The search covers 13 crystals of space group I4/mmm, looking for a density of 12.0 g/cm³ within 0.3 g/cm³. I calculated the density for one candidate at a time, with PBEsol in VASP.

Before starting, we already had the mean atomic mass for all candidates, given in the following table.

```
candidate,mean atomic mass (u)
RbBr,83
HfC2,68
GaSn3,106
Al2Cu,39
Mo,96
Cu3O2,45
LaH3,35
CaPd2Ge2,80
MgAu2Se2,115
LiCl,21
CaCu2Cl4,44
Rb,85
Tl,204
```

The choice is guided by earlier results for crystals of space group I4/mmm: in those, a higher mean atomic mass mostly came with a higher density.

I started with CaPd2Ge2, which gives 7.2 g/cm³. Too low, so the next choice is a crystal whose mean atomic mass is higher. That is GaSn3, at 106 u, and it comes out at 7.2 g/cm³. The value is too low. Going to a higher mean atomic mass leads to Tl at 204 u, which gives 12.0 g/cm³. This is close enough to the target of 12.0 g/cm³, so the search ends here, after three runs.